### Identifying a crystal with the required density from among crystals of two elements

Which of 12 crystals of two elements has a density of 7.49 g/cm³, within 0.40 g/cm³? Candidates are calculated one by one, using EAM in LAMMPS. Each candidate's mean atomic mass is known in advance, as shown here.

```
candidate           mean atomic mass (u)
TiMo7 (P2/m)                        89.9
Co2Pd (P-6m2)                       74.8
CoAg (P3m1)                         83.4
Ni4Pd (R-3m)                        68.2
Fe7Ni (Cmmm)                        56.2
AgAu4 (P-1)                        179.2
TaNi3 (P6_3/mmc)                    89.3
Ni3Pd (Cu3Au type)                  70.6
Ti3Ni4 (R-3)                        54.1
Fe2Pt3 (R-3m)                      139.4
TaCo3 (Cu3Au type)                  89.4
Pd4W (I4/m)                        121.9
```

Past results for crystals of two elements suggest that a higher mean atomic mass mostly means a higher density, and this is used to guide the search.

First candidate: Ni4Pd, giving a density of 9.55 g/cm³.

The value exceeds the target. We therefore moved to Ti3Ni4, whose mean atomic mass is lower at 54.1 u, and obtained 6.54 g/cm³.

The last two results, joined by a straight line, point to a mean atomic mass of about 58.6 u. Fe7Ni, with 56.2 u, is the closest remaining candidate and gives 7.97 g/cm³.

Outcome: no match found. The guiding rule, taken together with the results so far, places the mean atomic mass of the required crystal between 54.1 u and 56.2 u. No untried candidate lies in that interval. Closest result recorded: Fe7Ni, with 7.97 g/cm³.